Which of the crystals of space group Fmmm has the wanted quasiparticle mass enhancement?

The question here is which of 10 crystals of space group Fmmm reaches a quasiparticle mass enhancement of 1.020, give or take 0.006. We calculated the quasiparticle mass enhancement one candidate at a time, using PBEsol+DMFT in w2dynamics. We did not relax the structures in this step. They had already been relaxed with r2SCAN. The calculations assume a paramagnet at 600 K. For each candidate, the maximum lasting d-shell moment is known from previous calculations:

```
candidate  max. lasting moment of a d shell (μB)
TaMoSi                                       0.1
InRu2Pb3                                     0.2
HfMoSi                                       0.1
In3Ru2Pb                                     0.1
W2MoSi6                                      0.0
VW2Si6                                       0.2
Al2Ni3Pt3                                    0.3
ZrMoSi                                       0.1
TaNbSi                                       0.1
NbW2Si6                                      0.1
```

Earlier results for crystals of space group Fmmm show that those with a larger maximum lasting d-shell moment mostly have a larger quasiparticle mass enhancement. We used this to guide which candidate to try.

The first candidate is TaMoSi, and its quasiparticle mass enhancement comes out as 1.075. This is too high, so next we tried a crystal with a smaller maximum lasting d-shell moment: W2MoSi6, whose maximum lasting d-shell moment is 0.0 μB. It gives 1.020. So this is the crystal we were looking for.